Among 12 crystals of space group Amm2 that contain germanium, we look for one whose Young's modulus comes to 97.6 GPa, with a tolerance of 10.0 GPa. We compute the Young's modulus candidate by candidate, using PBEsol in the unnamed code. Each candidate's formation energy is known from earlier calculations. The values are as follows.

```
candidate    formation energy (eV/atom)
Mo2SiGe3                        -0.3146
V2Si3Ge                         -0.4291
BaSrCu2Ge6                      -0.4038
Ti2TaPd3Ge3                     -0.6502
VWSi2Ge2                        -0.2927
TaWSi2Ge2                       -0.2970
Ba2ZrGeO6                       -2.8207
MgTiGeO5                        -2.5036
Ti2Pd3WGe3                      -0.4963
Ti2Pd3MoGe3                     -0.5659
La2SiGe                         -0.8118
WMoSi3Ge                        -0.4105
```

For crystals of space group Amm2 that contain germanium, earlier results link a higher formation energy to a higher Young's modulus in most cases, and this guides the choice. Our first calculation treats Ti2TaPd3Ge3 and gives a Young's modulus of 212.1 GPa. Since the last value is too high, the next candidate is La2SiGe, with a lower formation energy of -0.8118 eV/atom. We obtain 100.9 GPa. The search stops here, after two runs, because this crystal meets the target closely enough.